Goal: the strain along [1-100] under uniaxial stress that brings the band gap of ZnCdTeSe (P3m1) to 1.511 eV, within 0.008 eV. Each run is a calculation with HSE06+D3(BJ) in VASP. These calculations start from structures relaxed earlier with PBE. For reference, the settings that can be run are -4.5, -3, -1.5 and 0 %. Values in between cannot be computed directly.

The run at 0 % comes out at 1.555 eV.

The starting point was the extreme setting, and the value it produced was too high. Because no setting lies further out, the remaining candidates are all on one side. Running -3 % gives 1.451 eV.

A straight line through the last two runs reaches the target at about -1.3 %. The nearest available setting is -1.5 %, which gives 1.506 eV.

The result is within the tolerance, so no further runs are needed. The search took three runs in total.